At what strain along [1-100] under uniaxial stress does the mean nearest-neighbour distance of HfAlNi (P-62m) reach 2.537 Å, within 0.001 Å? Calculations with PBEsol in VASP are used to answer this. The available settings are limited to -3.6, -2.4, -1.2 and 0 %.

At 0 %, the first run yields 2.541 Å.

Given that stretching a crystal usually moves its atoms apart and that the present value is too high, the next run uses -2.4 %. Its result is 2.534 Å.

A straight line through the two latest runs meets the target at roughly -1.4 %. The next run is therefore at -1.2 %, the nearest available setting, giving 2.536 Å.

With this result inside the tolerance, the search is complete after three runs.

Each run described above appears in the table below, in the order in which it was made.

```json
[
  {"strain (%)": 0, "mean nearest-neighbour distance (Å)": 2.541},
  {"strain (%)": -2.4, "mean nearest-neighbour distance (Å)": 2.534},
  {"strain (%)": -1.2, "mean nearest-neighbour distance (Å)": 2.536}
]
```